The aim is to find which of 12 crystals of space group P4/mmm has a volume per atom of 20.73 Å³, within 1.00 Å³, calculating one candidate at a time with PBE in VASP. The mean atomic mass is already known for each candidate and is listed below.

```
candidate  mean atomic mass (u)
Nb2Br                        89
K3TeH                        49
MgZr2O3                      42
RbHg                        143
Sc2SO                        34
GaBPN                        31
LaPdSb4                     122
ErAlF2                       58
Sc2AlN3                      26
Li2H                          5
NiPt                        127
Al5Cl                        28
```

Earlier results for crystals of space group P4/mmm show that those with a higher mean atomic mass mostly have a larger volume per atom. This guides the choice among the candidates. A first calculation on LaPdSb4 yields 29.05 Å³. Since the result is above the target, Nb2Br is chosen next for its lower mean atomic mass of 89 u. Its result is 19.93 Å³. Being within the tolerance, this crystal concludes the search.